## MgSiN2 (I-42d): mean nearest-neighbour distance against strain along [110] under uniaxial stress

This search varies the strain along [110] under uniaxial stress for MgSiN2 (I-42d). The target is a mean nearest-neighbour distance of 1.8465 Å, give or take 0.0004 Å. The calculations use PBE in VASP. The runs are limited to -2.25, -1.5, -0.75 and 0 %.

A run at 0 % comes first. It gives 1.8490 Å. The current value is too high. The next setting follows from physics, because stretching a crystal usually moves its atoms apart. We choose −1.5 %. It yields 1.8436 Å. By a linear estimate, the target lies at about −0.69 %. The next run is at −0.75 %, the nearest available setting. It yields 1.8463 Å. The result lies within the tolerance. No further runs are needed.